Which of 12 crystals with the rock-salt structure has a density of 0.936 g/cm³, within 0.200 g/cm³? To answer this, the density is computed for each candidate in turn, with PBE+D4 in CP2K.

The candidates and their known mean atomic mass are listed below.

| candidate | mean atomic mass (u) |
|---|---|
| CdO | 64 |
| LiBr | 43 |
| NaBr | 51 |
| LiH | 4 |
| GaP | 50 |
| KCl | 37 |
| MgO | 20 |
| AuSe | 138 |
| LaSb | 130 |
| BaTe | 132 |
| LaBi | 174 |
| RbI | 106 |

The choice was guided by a trend found in earlier results for crystals with the rock-salt structure: where the mean atomic mass is higher, the density is mostly higher as well. The first calculation, for KCl, yields a density of 1.971 g/cm³. Since the result is too high, MgO is chosen next for its lower mean atomic mass of 20 u. Its calculated value is 3.469 g/cm³. For MgO, the value departs from the target against the expected trend. This shows that other factors besides the mean atomic mass play a part. The search continues. Since the result is too high, LiH is chosen next for its lower mean atomic mass of 4 u. Its calculated value is 0.831 g/cm³. Its value lies within the tolerance, and it is thus the crystal sought.